# Dependence of the volume per atom of Cu3AsS4 (Pmn2_1) on biaxial strain in the (001) plane

A search was made for the biaxial strain in the (001) plane that brought the volume per atom of Cu3AsS4 (Pmn2_1) to 18.732 Å³, within 0.030 Å³, using calculations with PET-OMat-S in UPET. No settings other than -1, -0.5, 0, +0.5 and +1 % could be used for the runs.

The search began at 0 %, where the result was 18.596 Å³. The current value was too low, and because stretching a crystal usually gives it more volume, the search turned to the side this implied. At +1 % the result was 18.863 Å³. Drawing a straight line through the two most recent results gave an estimate of about +0.51 %. At +0.5 %, the nearest setting available, the value was 18.729 Å³. This met the target of 18.732 Å³ within the tolerance, and no further runs were made.